Which of the crystals that contain nickel has the wanted transverse speed of sound

Task: among 14 crystals that contain nickel, identify one whose transverse speed of sound is 2.637 km/s to within 0.030 km/s. The transverse speed of sound is obtained with EAM calculations in LAMMPS, one crystal at a time. The following table lists the mean nearest-neighbour distance for each candidate, taken from earlier calculations.

```
candidate           mean nearest-neighbour distance (Å)
Fe2Ni3 (Immm)                                     2.496
Co6NiAg (P-6m2)                                   2.525
Ni2PdPt (P4/mmm)                                  2.596
Fe2NiCu2 (Immm)                                   2.513
NiAg3 (Cu3Au type)                                2.820
NiPd (P-3m1)                                      2.566
Ni2CuAu5 (P2/m)                                   2.703
Fe3Co3Ni2 (Pmmm)                                  2.509
CoNi2Cu (P2/m)                                    2.505
Fe8Co4Ni3Pd (Pmm2)                                2.507
FeNi2Pt (Cmmm)                                    2.521
Fe2NiPt (I4/mmm)                                  2.547
Fe2Ni2Mo (C2/m)                                   2.498
Fe2Ni9Pt (Cmmm)                                   2.474
```

Earlier results for crystals that contain nickel show that those with a larger mean nearest-neighbour distance mostly have a lower transverse speed of sound. This guides the choice.

The first candidate is Ni2PdPt. Its transverse speed of sound comes out at 2.022 km/s.

The result is too low, so a crystal with a smaller mean nearest-neighbour distance comes next: Fe2Ni9Pt, with a mean nearest-neighbour distance of 2.474 Å. It gives 2.638 km/s.

This crystal therefore meets the requirement, which ends the search.